Finding the pressure that gives GaSn3 (Fm-3m) the wanted lattice parameter a

For GaSn3 (Fm-3m), I look for the pressure that brings the lattice parameter a to 7.227 Å, with a tolerance of 0.010 Å. Each run is a PBE calculation in the unnamed code. The settings at which I am able to carry out runs are 0, 1.5, 3 and 6 GPa.

The first run, at 0 GPa, gives 7.484 Å. My result is too high at this point. Since pressure usually shortens the lattice parameters, the next setting should be 3 GPa. It gives 7.339 Å. If I draw a straight line through the last two results, it meets the target near 5.3 GPa. I run the closest available setting, 6 GPa, and obtain 7.226 Å. That meets the tolerance, and the search is complete.

For reference, here are all the runs from this section, in the order I carried them out.

```json
[
  {"pressure (GPa)": 0, "a (Å)": 7.484},
  {"pressure (GPa)": 3, "a (Å)": 7.339},
  {"pressure (GPa)": 6, "a (Å)": 7.226}
]
```